Search for a target band gap among crystals of space group R32 that contain oxygen

Calculations with r2SCAN in GPAW 26.7.0, made for one candidate at a time, are used to identify which of 11 crystals of space group R32 that contain oxygen has a band gap of 1.60 eV, within 0.20 eV.

The mean atomic mass is already known for every candidate and is listed below.

| candidate | mean atomic mass (u) |
|---|---|
| LuYSc2O6 | 44.98 |
| HgGeO3 | 64.24 |
| YGa3B4O12 | 26.67 |
| CaTiAl2O6 | 23.79 |
| BaSc2TiO6 | 37.11 |
| CaHfAl2O6 | 36.85 |
| ZrIn2SnO6 | 53.56 |
| KNb2CuO6 | 38.45 |
| CaZrAl2O6 | 28.13 |
| RbZn2BCl2O3 | 38.44 |
| HfFe2PbO6 | 59.34 |

For crystals of space group R32 that contain oxygen, earlier results indicate that the band gap is mostly smaller where the mean atomic mass is higher. This trend guides the choice.

For the first candidate, HgGeO3, the band gap comes out as 0.00 eV. Since the result falls short of the target, the next candidate is ZrIn2SnO6, with a lower mean atomic mass of 53.56 u. Its result is 1.55 eV. In total two runs were needed to find the crystal that was looked for.